The task is to find the strain along [010] under uniaxial stress at which the minimum direct gap of Ge2N2O (Cmc2_1) reaches 2.75 eV, within 0.01 eV. Calculations with PBEsol in GPAW 26.7.0 answer it. Settings are fixed in advance. They are 0, +1, +2 and +3 %, and runs are possible at these only.

First run: at 0 %, the value is 2.85 eV. No setting lies past the one used first. That first value was too high. The search can therefore move in one direction only. It moves to +1 %, which gives 2.82 eV. The last two runs define a straight line. It meets the target near +3.3 %. The run is made at +3 %, the nearest setting, and gives 2.74 eV. This lies within the tolerance. The search took three runs.

Below is the full list of runs. The rows follow the order of the calculations.

\begin{tabular}{lr}
\hline
strain (\%) & minimum direct gap (eV) \\
\hline
0 & 2.85 \\
1 & 2.82 \\
3 & 2.74 \\
\hline
\end{tabular}